Which of 12 crystals that contain yttrium has a density of states near the Fermi level of 1.130 states/eV per atom, within 0.030 states/eV per atom? To answer this, the density of states near the Fermi level is calculated with r2SCAN in the unnamed plane-wave code for one candidate after another.

From earlier calculations, the volume per atom is already known for each candidate. The values are as follows.

```
candidate,volume per atom (Å³)
SrYFe2O5 (P4/mmm),12.24
Y6MgAg (P-6m2),29.01
Y3Mg2Al (P-3m1),26.00
YAg2P2 (I4/mmm),18.60
YAg2 (I4/mmm),21.22
YZnSn (P6_3/mmc),22.51
YTiGe (P4/nmm),21.00
Y2AgAuSb4 (P-4m2),24.41
LuYAl4C4 (P4/m),15.01
LiYGe (P6_3mc),20.03
Y3Zn2Au (P4/mmm),22.74
YInCu2 (Heusler),17.94
```

For crystals that contain yttrium, earlier results indicate that the density of states near the Fermi level is mostly higher where the volume per atom is larger. The choice of candidates follows this trend.

We start with Y3Zn2Au, which gives 0.686 states/eV per atom.

The result is below the target. We therefore move to a crystal with a larger volume per atom, namely Y6MgAg (29.01 Å³), which gives 1.134 states/eV per atom.

With this result, the search for a crystal near 1.130 states/eV per atom is complete.